# Reaching a target change in volume per atom in Sc2Ge2O7 (C2/m) by varying the pressure

The task is to find the pressure that brings the change in volume per atom of Sc2Ge2O7 (C2/m) to −5.940 %, within 0.300 %. Each run is a BEEF-vdW calculation in VASP. Runs are available only at 3, 6, 9 and 12 GPa.

We begin at 3 GPa. The result is −2.133 %. The search starts at the edge of the range of settings. That first value is already too high. So every remaining candidate lies on one side. Next comes 6 GPa. The result is −4.102 %. By a linear estimate, the target lies at about 8.8 GPa. The nearest setting available is 9 GPa, which yields −5.989 %. This meets the target within the tolerance. The search took three runs.